I want to find, among 13 crystals with the wurtzite structure, one with a minimum direct gap of 3.797 eV, within 0.100 eV. I compute the candidates one after another with PBEsol in Elk 10.4.9. The crystal structures were relaxed beforehand with PBE.

I use the known mean atomic mass of each candidate, given in this table:

```
candidate  mean atomic mass (u)
AlAs                         51
AlN                          20
GaN                          42
MgSe                         52
ZnTe                         96
BP                           21
SnC                          65
SiGe                         50
InP                          73
CuCl                         49
AlSb                         74
CuI                          95
AlP                          29
```

Guide for the search: among crystals with the wurtzite structure, earlier results show that a higher mean atomic mass mostly comes with a smaller minimum direct gap.

For the first candidate, SiGe, the result is 0.297 eV. Since the result falls short of the target, I choose AlN, with a lower mean atomic mass of 20 u. It yields 3.949 eV. I estimate with a straight line through the last two results that the target lies at a mean atomic mass of about 21 u. The nearest remaining candidate, BP (21 u), gives 2.691 eV. After three runs I end the search here. By the results so far and the rule I followed, the mean atomic mass of the wanted crystal should lie between 20 u and 21 u. None of the remaining candidates has a value in that range. The nearest I came was 3.949 eV, for AlN.